In this search, the setting that changes is the biaxial strain in the (001) plane, and the goal is a band gap of 3.5 eV for SiGeN2O (Cm), within 0.1 eV. All runs use BLYP in VASP. These calculations start from structures that had already been relaxed, using PBE rather than the method applied here. The calculations can only be carried out at a fixed set of settings, namely -1.5, 0, +1.5 and +3 %.

At 0 %, the starting point, the result is 3.3 eV. Since the result lies below the target and one run says nothing about the trend, a second run follows at +1.5 %. The result is 3.2 eV.

The wrong direction, as it turned out. A run at -1.5 %, on the other side, yields 3.5 eV. The target of 3.5 eV has now been reached closely enough, and the search finishes after three runs.

The table below lists every run described above, in the order in which it was carried out.

| strain (%) | band gap (eV) |
|---|---|
| 0 | 3.3 |
| 1.5 | 3.2 |
| -1.5 | 3.5 |